At which share of Ru replaced by Os does the lattice parameter a of Ru4GeSn3 (R3) come to 7.276 Å, within 0.003 Å? Calculations with AM05 in VASP are used to answer this. No runs can be made at settings other than 0, 25, 50, 75 and 100 %.

The first run, at 75 %, gives 7.261 Å.

Too low so far. To find out which way to go, a second run is made at 100 %, with the result 7.275 Å.

The result lies close enough to the target of 7.276 Å, so no further run is needed.